Finding the pressure at which VO2 (rutile) reaches a target shortest interatomic distance

We look for the pressure that brings the shortest interatomic distance of VO2 (rutile) to 1.915 Å (tolerance 0.002 Å), using PBE in the unnamed plane-wave code. Runs are possible only at -2, -1, 0, 0.9, 2.1, 4.5, 9, 15, 22.5 and 30 GPa.

We start at -1 GPa and get 1.924 Å. The value so far is too high. Since pressure usually brings the atoms closer together, the next run uses 0.9 GPa. It gives 1.921 Å.

The linear estimate from the last two runs is about 4.70 GPa. We run at 4.5 GPa, the closest available setting, and get 1.915 Å. That is within the tolerance. The search ends after three runs.